The aim is to find the strain along [010] under uniaxial stress at which In4Bi3Sb (Amm2) has a volume per atom of 28.811 Å³ within 0.005 Å³, using PBEsol calculations in VASP 6.6.1. Runs are available only at -1.6, -0.8, 0, +0.8 and +1.6 %.

A first calculation at -0.8 % yields 28.834 Å³.

The last result is too high. Given that stretching a crystal usually gives it more volume, the search continues with -1.6 %. The result there is 28.808 Å³.

This meets the target of 28.811 Å³ within the allowed deviation. No further runs are needed.